Selecting by ionisation energy from a set of films that contain cadmium

Calculations with r2SCAN+D4 in VASP 6.6.1, one candidate at a time, are used to find which of 8 films that contain cadmium has an ionisation energy of 5.819 eV, within 0.040 eV. A relaxation with r2SCAN preceded these calculations and provided the crystal structures.

From earlier calculations we already know the band gap of every candidate. These values are collected in the following table.

```
candidate       crystal structure    film  band gap (eV)
HgCdTe2(110)               Pmc2_1  11.9 Å            1.1
CsCdBr3(10-10)           P6_3/mmc  19.8 Å            3.7
MgCdS2(11-20)                 R3m   8.1 Å            2.9
Cd2TeSe(100)               P4/nmm   4.2 Å            1.0
CdTe(10-10)              wurtzite   7.9 Å            1.8
ZnCd2SeS2(100)              I-4m2   6.1 Å            1.9
CdP2(010)                  Pna2_1  11.0 Å            1.1
CdSe(10-10)              wurtzite  14.9 Å            1.4
```

We can be guided by a trend seen before in films that contain cadmium: those with a larger band gap mostly have a higher ionisation energy.

We start with CsCdBr3(10-10). The calculation gives 6.079 eV. Too high. We therefore choose MgCdS2(11-20), whose band gap is smaller (2.9 eV), and find 6.538 eV. Here the guide fails, since MgCdS2(11-20) moved away from the target. The band gap is only part of the story, so we keep searching. We are above the target, so we move to CdTe(10-10), with a smaller band gap of 1.8 eV. Its result is 5.556 eV. The linear estimate from the last two results is a band gap of about 2.1 eV. We take ZnCd2SeS2(100), whose band gap of 1.9 eV is nearest, and obtain 5.831 eV. Since this crystal meets the target, the search is finished after four runs.